Choice of share of As replaced by P for a target density of In2CdSnAs4 (I-42m)

Target: a density of 5.56 g/cm³ for In2CdSnAs4 (I-42m), within 0.04 g/cm³. The share of As replaced by P is varied, and each run is calculated with r2SCAN in VASP. Only the settings 0, 25, 50, 75 and 100 % are accessible to the calculations.

The run at 25 % comes first and gives 5.37 g/cm³. This is too low, and one run does not show which way to go. A second run at 75 % gives 4.96 g/cm³. A linear estimate from the last two runs gives about 2 %. The closest setting available is 0 %, which yields 5.55 g/cm³. The result meets the target of 5.56 g/cm³ within tolerance, so the search stops here, after three runs.